### The share of B replaced by Al needed for a chosen lattice parameter a in BSb (zinc blende)

For BSb (zinc blende), which share of B replaced by Al brings the lattice parameter a to 6.253 Å, within 0.050 Å? We calculate it with PBE, using the unnamed plane-wave code. The settings we can actually compute are 0, 25, 75 and 100 %, and no others.

We start at 75 % and get 5.996 Å. This is below the target, and one run is not enough to know which way to move. At 100 % the result is 6.225 Å. That lands within the tolerance around the target 6.253 Å, and we stop.